# Selecting from crystals that contain lanthanum by shear modulus

Among 14 crystals that contain lanthanum, we seek one with a shear modulus of 34.77 GPa (within 3.00 GPa). Candidates are calculated singly, with MACE-MPA-0 in MACE, until one meets this. Each candidate's formation energy, known from earlier work of this kind, is given in the table that follows.

```
candidate    structure  formation energy (eV/atom)
LaTiAlPbO6      P4/nmm                       −2.92
RbLaBi          I4/mmm                       −0.56
KLaNb2O6        P4/mmm                       −2.82
LaTi2TaO8        I-4m2                       −3.11
La8SnPb5           I-4                       −0.66
La2AgAu4Pb        R-3m                       −0.63
La3YCl4O4         I4mm                       −3.29
LaAsO4        I4_1/amd                       −2.56
KLaHf2O6         Fm-3m                       −3.37
La2TaNbO8           P2                       −3.35
LaGa2FePt        I-4m2                       −0.60
NaLaTi2O6         Pmm2                       −3.19
LaY3Cl12           P-6                       −2.42
La2AlGa3Ni2       Cmmm                       −0.64
```

For crystals that contain lanthanum, previous results indicate that the shear modulus is mostly lower where the formation energy is higher. The search makes use of this when choosing the next crystal. We start with La2TaNbO8. Its shear modulus is 54.73 GPa. Since the value exceeds the target, the next candidate should have a higher formation energy. This is LaAsO4, at −2.56 eV/atom, which yields 35.60 GPa. Since this agrees with 34.77 GPa, the crystal sought has been found, after two runs.